Target strain normal to the plane for NbAg (P4/mmm): search over biaxial strain in the (001) plane

Calculations with PBEsol in VASP 6.6.1 are used to determine the biaxial strain in the (001) plane at which the strain normal to the plane of NbAg (P4/mmm) equals 3.33 %, within 0.40 %. Calculations are available only at the following settings: -3, -1.5, +1.5 and +3 %.

The search starts at +1.5 %, with a result of -1.97 %.

It is known that a crystal that is stretched in a plane usually gets thinner across it. As the value was too low, the search moved to -3 %, and the result was 3.27 %.

The deviation from the target is within the tolerance. The search therefore ends.